At which pressure does the volume per atom of Rb2CuSbCl6 (P-3m1) come to 22.76 Å³, within 0.10 Å³? Calculations with PBEsol, run in VASP, are used to answer this. Only the settings 0, 1.5, 3, 4.5 and 6 GPa can be used for runs.

At 0 GPa, the first result is 27.09 Å³. The value so far is too high. Since pressure lowers the volume per atom, 1.5 GPa was run next. It gave 25.28 Å³. A straight line through the two latest results meets the target at about 3.6 GPa. The setting 3 GPa is taken as nearest and gives 24.08 Å³. The last two runs, joined by a straight line, point to about 4.6 GPa. At 4.5 GPa, the nearest available, 23.19 Å³ is obtained. The last step went the right way, but not far enough. Further on, 6 GPa gives 22.47 Å³. No setting meets the target. The results for the neighbouring settings 4.5 GPa and 6 GPa bracket 22.76 Å³, yet both fall outside the tolerance. 6 GPa comes closest, at 22.47 Å³. A straight line between the two results reaches the target near 5.4 GPa.